Out of 11 crystals that contain fluorine we seek one whose band gap is 6.4 eV to within 0.3 eV, computing the band gap for one candidate at a time with r2SCAN in the unnamed plane-wave code.

The volume per atom of each candidate is known from earlier calculations and is listed in the table below.

| candidate | volume per atom (Å³) |
|---|---|
| PbF2 (rutile) | 20.43 |
| BaMgAsF (P4/nmm) | 23.22 |
| LiF (CsCl type) | 7.97 |
| H4NF (P6_3mc) | 10.14 |
| CaCd3F8 (Cmmm) | 13.13 |
| Sc2F (P4_2/nmc) | 19.63 |
| NaScTl2F6 (Fm-3m) | 15.76 |
| CdF2 (fluorite) | 13.04 |
| BaZnPF (P4/nmm) | 20.36 |
| BaF2 (fluorite) | 19.81 |
| Rb2NaCrF6 (Fm-3m) | 14.79 |

For crystals that contain fluorine, earlier results suggest that the volume per atom and the band gap mostly move in opposite directions. Candidates with a larger volume per atom are therefore expected to have a smaller band gap.

Candidate 1 is BaZnPF, giving 0.7 eV.

Since the value is too low, the next crystal should have a smaller volume per atom. The choice is H4NF, at 10.14 Å³, and it yields 6.6 eV.

This value satisfies the tolerance, and the search among the crystals stops with this one.